The search seeks, among 15 crystals of space group Pm that contain sulfur, one with a formation energy of −0.282 eV/atom to within 0.060 eV/atom, calculating each candidate in turn with PET-MAD-S 1.6+D3(BJ) in UPET.

The table lists the known mean atomic mass of every candidate.

| candidate | mean atomic mass (u) |
|---|---|
| Bi2Sb2Te3S3 | 114.05 |
| GeSnSe3S | 76.72 |
| Zr3HfSe6S2 | 82.51 |
| Zr3SnSe6S2 | 77.53 |
| Sb8Se5S7 | 79.67 |
| ZnHg3SeS3 | 105.29 |
| Cd3HgSe3S | 100.85 |
| Bi4S4BrCl3 | 95.87 |
| BaSr7Zn4S12 | 58.20 |
| ZrPtSe2S2 | 84.73 |
| ZrHfSeS3 | 74.14 |
| Bi3SbTe3S3 | 122.77 |
| In8Te3Se3S2 | 100.15 |
| ZrHf3Se2S6 | 81.42 |
| Ga4In4Se7S | 82.69 |

For crystals of space group Pm that contain sulfur, earlier results indicate that the formation energy mostly rises with the mean atomic mass: a higher mean atomic mass usually means a higher formation energy. This informs the selection.

Zr3SnSe6S2 is taken first and gives −1.339 eV/atom.

To raise the result, ZnHg3SeS3, with a higher mean atomic mass of 105.29 u, is calculated next: −0.433 eV/atom.

A straight line through the last two results puts the target at a mean atomic mass of about 109.92 u. Of those left, Bi2Sb2Te3S3 comes nearest (114.05 u) and gives −0.278 eV/atom.

It is thus the crystal sought, found after three runs.